**MgO (rock salt) and its band gap: a scan of pressure**

To find the pressure giving MgO (rock salt) a band gap of 4.8 eV (tolerance 0.1 eV), a series of PBEsol calculations was carried out in Elk 10.4.9. Calculations are available only at 0, 3, 6 and 12 GPa.

The initial calculation, at 6 GPa, returns 5.0 eV. The value is above the target. One run alone does not indicate the direction, so a second is made at 12 GPa, giving 5.3 eV. A linear estimate from the last two runs puts the target at roughly 2.0 GPa. The closest setting available is 3 GPa, and it gives 4.8 eV. As this is within the tolerance around the target, the search ends.